Search among crystals that contain oxygen for a crystal with a prescribed density

To find a crystal among 12 crystals that contain oxygen with a density of 5.54 g/cm³ (within 0.20 g/cm³), candidates were calculated one after another at the MS2 level using VASP 6.6.1. The previously known mean atomic masses of the candidates are collected in the following table.

```
candidate                  mean atomic mass (u)
BaSrSeO (P4/mmm)                             80
MgGaInO4 (R3m)                               39
CrReO4 (P-43m)                               50
Si3SnO8 (P3m1)                               28
BaFeO3 (cubic perovskite)                    48
Si2GeO6 (C2)                                 25
PbTiO3 (P4mm)                                61
K3NaSe2O6 (P-3)                              33
LaYO3 (P3m1)                                 55
YScSi2O7 (C2)                                27
SiO2 (rutile)                                20
ZrHf2TiO8 (P-42m)                            52
```

In earlier results for crystals that contain oxygen, crystals with a higher mean atomic mass mostly had a higher density as well, which guides the selection here.

The search starts with Si2GeO6, which yields a density of 3.19 g/cm³. Since the result falls short of the target, we moved to a higher mean atomic mass and calculated BaFeO3 (48 u), obtaining 6.69 g/cm³. A linear estimate from the last two results places the target near a mean atomic mass of 40 u. The closest remaining candidate is MgGaInO4, with 39 u. It gives 5.59 g/cm³. With this result, the search has found the crystal it was looking for, after three runs.